**Sb (diamond): finding the volume per atom that gives a wanted pressure**

The aim here is to find the volume per atom at which Sb (diamond) has a pressure of 29.6 GPa, to within 2.0 GPa. The runs were done with LDA in VASP 6.6.1. Calculations are available only at the following settings: 27.076, 34.94, 36.528, 38.117, 39.528, 39.705, 41.293 and 42.674 Å³.

The first run, at 39.528 Å³, gives 0.2 GPa. The value so far is too low. Since a smaller volume means a higher pressure, the next setting to try is 36.528 Å³, which gives 3.8 GPa. The last step went the right way but not far enough, so the next run is at 34.94 Å³, further on. It gives 6.3 GPa. Still short of the target, though in the right direction. A run further along, at 27.076 Å³, yields 30.9 GPa. That is close enough to the target of 29.6 GPa, and the search ends. To hit 29.6 GPa exactly, interpolation between the runs suggests a setting of about 27.492 Å³.

All runs mentioned so far are collected in the following table, in the order they were carried out.

| volume per atom (Å³) | pressure (GPa) |
|---|---|
| 39.528 | 0.2 |
| 36.528 | 3.8 |
| 34.94 | 6.3 |
| 27.076 | 30.9 |